Our target is a lattice parameter c of 4.456 Å for MgSnO2 (P4mm), within 0.030 Å, and the setting to vary is the pressure. Each run is an r2SCAN+D3(BJ) calculation in GPAW. Any answer has to come from a short list, since runs are available at 0, 2, 4, 6 and 8 GPa and nowhere in between.

The opening run is made at 0 GPa and returns 4.742 Å.

At this point the value is too high. It is well established that pressure usually shortens the lattice parameters, so 2 GPa is the sensible next step. It gives 4.462 Å.

That lies within the tolerance, and no further runs are needed.